## The minimum direct gap of crystals that contain copper: locating a crystal with a wanted value

Among 11 crystals that contain copper, the one with a minimum direct gap of 1.7 eV is to be found, to within 0.1 eV. The candidates are calculated one at a time in VASP with PBEsol+U.

The mean atomic mass of each candidate is already known and is listed in the following table.

```
candidate     structure  mean atomic mass (u)
CuScO2             R-3m                 35.12
ScAlCu2O4          C2/m                 32.88
ZnCu2SiSe2S2         C2                 55.33
AlGaCu2S4           I-4                 44.00
GaCuO2         P6_3/mmc                 41.32
AlGaCu2Te4          I-4                 91.77
InCuO2         P6_3/mmc                 52.59
VCu3Se4           P-43m                 69.68
AlGaCu2Se4          I-4                 67.46
LaCu2BiSe2O2       P4mm                 83.12
AlInCu2O4          C2/m                 41.61
```

The choice of candidates can be guided by earlier results for crystals that contain copper. In those, the minimum direct gap was mostly smaller when the mean atomic mass was higher. To begin with, the minimum direct gap of InCuO2 is calculated. It is 1.2 eV. The value is too low. The next candidate is therefore GaCuO2, whose mean atomic mass of 41.32 u is lower, and 2.3 eV is found for it. If a straight line is drawn through the last two results, the target is expected at a mean atomic mass of about 47.47 u. The closest candidate left is AlGaCu2S4 (44.00 u), for which 1.7 eV is obtained. This result lies within the tolerance, and the search among the crystals is stopped here after three runs.